The question is at which biaxial strain in the (001) plane the mean nearest-neighbour distance of Zr3Se2S4 (P-1) reaches 2.5918 Å, within 0.0006 Å. Calculations with r2SCAN+D3(BJ) in VASP answer it. Runs could be performed at -0.5, 0, +0.5 and +1 % and at no other settings.

A first calculation at -0.5 % gives 2.5839 Å. The result is too low, and because stretching a crystal usually moves its atoms apart, the search moves to 0 %, where the value is 2.5877 Å.

Drawn through the last two runs, a straight line meets the target at about +0.54 %. The next run is at +0.5 %, the nearest setting, and gives 2.5915 Å. With this value inside the tolerance, no further runs are needed.